The question for LaYAl2O6 (I-42m) is at which strain along [100] under uniaxial stress its transverse strain reaches 0.390 %, within 0.040 %. We answer it with PBE calculations in VASP. We can run the calculations at -1.6, -0.8, +0.8 and +1.6 % and at no other settings.

At +1.6 %, the first result is -0.337 %. So far the result is too low. We know that a crystal that is stretched in one direction usually shrinks across it, so that points to +0.8 % as the next setting. It gives -0.172 %. A linear estimate from the last two points puts the target near -1.92 %, so we run the closest setting, -1.6 %, and get 0.367 %. That result is within the tolerance, which wraps up the search after three runs.